Which of the films that contain bismuth has the wanted band gap

Problem: which of 8 films that contain bismuth has a band gap of 0.99 eV, to within 0.06 eV? We calculate the band gap with PBE in VASP 6.6.1, one candidate at a time. Earlier calculations give the mean nearest-neighbour distance of each candidate, as listed in the table below.

```
candidate,crystal structure,film,mean nearest-neighbour distance (Å)
BaCd2BiSb(11-20),P3m1,9.9 Å,3.032
NaBiO2(001),C2/c,9.6 Å,2.186
InAu2BiSb2(11-20),R3m,9.3 Å,2.791
Sc2BiN3(010),Immm,4.8 Å,2.140
Bi2SeO2(101),I4/mmm,3.7 Å,2.299
BiSb3Te5Se(010),Cm,6.4 Å,2.841
Al4Bi2SbP(11-20),P3m1,8.7 Å,2.586
GaInBiAs(11-20),R3m,4.5 Å,2.577
```

In earlier work on films that contain bismuth, crystals with a larger mean nearest-neighbour distance mostly had a smaller band gap. We rely on this trend, within films that contain bismuth, to pick the next candidate. Our first candidate, NaBiO2(001), gives 1.92 eV. That is too high, so the next candidate has a larger mean nearest-neighbour distance: Al4Bi2SbP(11-20), with 2.586 Å. It gives 0.97 eV. We have found the crystal we were looking for, after two runs.